This search looked for the biaxial strain in the (10-10) plane at which SrGaSiH (P3m1) had an in-plane stress of 2.63 GPa, within 0.30 GPa. All runs used r2SCAN in VASP. The available settings were -2.4, -1.2, +1.2 and +2.4 %, and no runs were made at other values.

At +1.2 %, the first calculation gave 1.40 GPa.

The next setting followed from physics: more stretching needs more tensile stress. As the value was too low, we ran +2.4 %, which gave 2.63 GPa. The value fell within the tolerance around the target of 2.63 GPa, which ended the search.